The minimum direct gap of crystals of two elements: locating a match

The task: find, among 13 crystals of two elements, a crystal whose minimum direct gap equals 1.09 eV to within 0.10 eV. r2SCAN+rVV10 calculations in the unnamed plane-wave code handle one candidate at a time. Each candidate comes with a known mean atomic mass, listed below.

```
candidate         mean atomic mass (u)
SnS2 (P6_3mc)                       61
CS2 (R-3c)                          25
PtS2 (P6_3mc)                       86
ZrS2 (P6_3mc)                       52
Te2C (Cmce)                         89
Se2C (R-3c)                         57
Cu2O (Pn-3m)                        48
Te2C (R-3c)                         89
MoTe2 (P6_3/mmc)                   117
HC (Pbca)                            7
PbS (rock salt)                    120
GeSe (Pnma)                         76
SnO2 (rutile)                       50
```

For crystals of two elements, earlier results link a higher mean atomic mass mostly to a smaller minimum direct gap. We pick candidates with this in mind.

The first candidate is Te2C (R-3c), and its minimum direct gap comes out as 1.27 eV. We need a higher mean atomic mass and take MoTe2, with 117 u. It returns 1.08 eV. With this the target 1.09 eV is reached, and this crystal is our answer. The search uses two runs.